The question was what strain along [001] under uniaxial stress brings the mean nearest-neighbour distance of AlCu2Sb (Pmn2_1) to 2.5519 Å, give or take 0.0020 Å. I searched for the answer with PET-OMat-S in UPET 0.3.1. Of all the settings, only -1.5, 0, +1.5 and +3 % are open to me for runs.

Starting at 0 %, I got a value of 2.5394 Å. The last result was too low, and since stretching a crystal usually moves its atoms apart, +3 % was the sensible next setting. That run gave 2.5632 Å. From a linear estimate based on the last two results, the target should lie near +1.6 %. I ran the closest available setting, +1.5 %, and got 2.5523 Å. This meets the target of 2.5519 Å within the tolerance, and I ended the search after three runs.